# Biaxial strain in the (0001) plane needed for a chosen volume per atom in SnSe2 (CdI2 type)

The question is which biaxial strain in the (0001) plane gives SnSe2 (CdI2 type) a volume per atom of 25.92 Å³, within 0.06 Å³. It was answered by calculations with PBE+D3(BJ) in VASP. Calculations are available only at the following settings: -3, -1.5, 0, +1.5 and +3 %.

A first calculation at 0 % yields 25.60 Å³. The value so far is too low. Since stretching a crystal usually gives it more volume, the next setting to try is +1.5 %, which gives 25.88 Å³. That is close enough to the target of 25.92 Å³, and the search ends.